The question addressed was at which share of Lu replaced by Y the lattice parameter a of LuNiSb (half-Heusler) attains 6.238 Å, within 0.003 Å. It was answered by PET-OMAD-S calculations performed with UPET 0.3.1. For this search, computations are limited to the settings 0, 25, 50, 75 and 100 %.

The first run, at 75 %, gave 6.255 Å. With the value above the target and only one run available, a second point was required. At 25 %, 6.220 Å was obtained.

A linear estimate from the two most recent runs gives about 51 %. Since 50 % is the nearest available setting, it was used. The result was 6.237 Å. The tolerance is met, and the search is concluded with three runs in total.